Which of 10 crystals of space group I-4 has a band gap of 2.0 eV, to within 0.2 eV? To answer this, the band gap is calculated for one candidate at a time, with rev-vdW-DF2 in CP2K. Previous calculations provide the mean nearest-neighbour distance of each candidate, and the table below gathers them together.

```
candidate,mean nearest-neighbour distance (Å)
ZnAl2Se4,2.43
BNO4,1.42
Cu2ZnSnS4,2.34
BPO4,1.49
SiGe5N8,1.82
ZrSi5N8,1.77
HfGe5N8,1.88
Si5GeC4,1.96
Cu2ZnSnSe4,2.47
Mg2SiSnAs4,2.49
```

Within crystals of space group I-4, earlier calculations suggest that a larger mean nearest-neighbour distance usually comes with a smaller band gap. That tendency guides which candidate is tried next.

First, ZrSi5N8 is calculated, giving 3.3 eV. Since the value exceeds the target, the next candidate should have a larger mean nearest-neighbour distance. This is Si5GeC4, at 1.96 Å, which yields 0.9 eV. The last two results, taken on a straight line, point to a mean nearest-neighbour distance of about 1.87 Å. We therefore take HfGe5N8, whose mean nearest-neighbour distance of 1.88 Å is nearest, and obtain 1.2 eV. The result is below the target. We therefore move to a smaller mean nearest-neighbour distance and take SiGe5N8 (1.82 Å), which gives 1.9 eV. This crystal is therefore the one we were looking for, and no further candidates need checking.